The question in this part is which of 11 crystals of four elements has an effective hole mass of 0.52 mₑ, within 0.06 mₑ, where the effective hole mass is calculated for one candidate at a time with PBEsol in VASP.

Earlier calculations provide the minimum direct gap of all the candidates, and these values are collected in the following table.

```
candidate   structure  minimum direct gap (eV)
ScAlIn2N4        C2/m                    1.815
CsRbPb2Cl6     Pmn2_1                    3.345
HfSiSn2O8          Pm                    1.901
Ti2GeSnO6       Fm-3m                    1.296
TaPbNO2        P4/mmm                    0.526
CdSi2SnO7          C2                    2.964
AlGa2As2P       I-4m2                    1.271
YGaBN3           P3m1                    1.749
LaSc2BiO6       P-3m1                    2.128
Li4ScNbN4        P2/m                    0.990
YSc2Ga2N5        R-3m                    1.502
```

Among crystals of four elements, previous results suggest that when the minimum direct gap is larger, the effective hole mass is mostly larger too, so this relation was used to select candidates.

Starting with HfSiSn2O8, the effective hole mass comes out as 1.70 mₑ. As this is too high, a crystal with a smaller minimum direct gap was needed, so TaPbNO2 (minimum direct gap of 0.526 eV) came next and gave 0.30 mₑ. From a linear estimate based on the last two results, the target lies at a minimum direct gap of about 0.742 eV. I therefore chose Li4ScNbN4, the nearest remaining candidate with 0.990 eV, which gives 0.48 mₑ. This value is sufficiently close to the target, so this crystal is the one the search was aiming for.